For GaIn3As4 (Cm), the question is which thickness of a film with (010) faces gives an ionisation energy of 4.939 eV, with a tolerance of 0.001 eV. The runs use PBEsol in the unnamed plane-wave code. Calculations are available only at 4.2, 6.3, 8.5 and 10.6 Å.

The search begins at 4.2 Å, which gives 5.142 eV. The search began at the end of the range of settings, where the result came out too high. This leaves settings on one side only. With 8.5 Å the calculation gives 4.939 eV. That is close enough to the target of 4.939 eV, and the search stops here.